Our question is which of 13 films with (110) faces that contain selenium has an electron affinity of 1.98 eV, allowing a tolerance of 0.10 eV. We calculate the electron affinity with r2SCAN in VASP 6.6.1, one candidate after another. Before we start, it helps to look at what earlier calculations tell us. The following table gives the mean nearest-neighbour distance for each candidate.

| candidate | crystal structure | film | mean nearest-neighbour distance (Å) |
|---|---|---|---|
| GaCuSe2(110) | I-42d | 7.9 Å | 2.36 |
| BaSe(110) | rock salt | 9.3 Å | 3.17 |
| ZrSeS(110) | Imma | 5.3 Å | 2.47 |
| SrSe(110) | rock salt | 13.2 Å | 3.06 |
| Pb2TeSe(110) | P4mm | 12.7 Å | 2.92 |
| RhPSe(110) | P2_13 | 8.2 Å | 2.29 |
| Li2Se(110) | antifluorite | 17.0 Å | 2.56 |
| SrMgSe2(110) | P4/mmm | 14.8 Å | 2.83 |
| InCuSe2(110) | I-42d | 8.2 Å | 2.42 |
| CaSe(110) | rock salt | 6.2 Å | 2.92 |
| InAgSe2(110) | I-42d | 8.6 Å | 2.56 |
| Cd2TeSe(110) | Pmn2_1 | 8.0 Å | 2.61 |
| CdSe(110) | – | 9 Å, Se at the surface | 2.61 |

Earlier work on films with (110) faces that contain selenium shows a trend that helps here, since a larger mean nearest-neighbour distance tends to come with a smaller electron affinity. Following this trend, we can pick the next candidate more sensibly.

For InCuSe2(110), the first candidate, the result is 4.26 eV.

To bring the value down toward the target, we pick a crystal with a larger mean nearest-neighbour distance, namely SrSe(110) with 3.06 Å. It yields 1.95 eV.

So this is the crystal we were looking for, with a result close enough to 1.98 eV. The search took two runs.